This section determines, by calculation with MACE-MPA-0 in MACE 0.3.16, the biaxial strain in the (100) plane that gives Ba2TiTaO6 (P4/mmm) a volume per atom of 13.509 Å³ to within 0.040 Å³. At settings other than -2.4, -1.2, 0, +1.2 and +2.4 %, no runs could be done.

At 0 %, the first calculation yields 13.815 Å³. It is known that stretching a crystal usually gives it more volume. With the current value too high, the search therefore moves to -1.2 %, where the result is 13.594 Å³. The change was in the right direction but insufficient, so the setting is moved further to -2.4 %. This gives 13.384 Å³. Between the adjacent settings -2.4 % and -1.2 % the result passes the target of 13.509 Å³ without either value lying within the tolerance. The nearest result is that of -1.2 %, 13.594 Å³. Interpolating linearly, the target would be reached at about -1.7 %.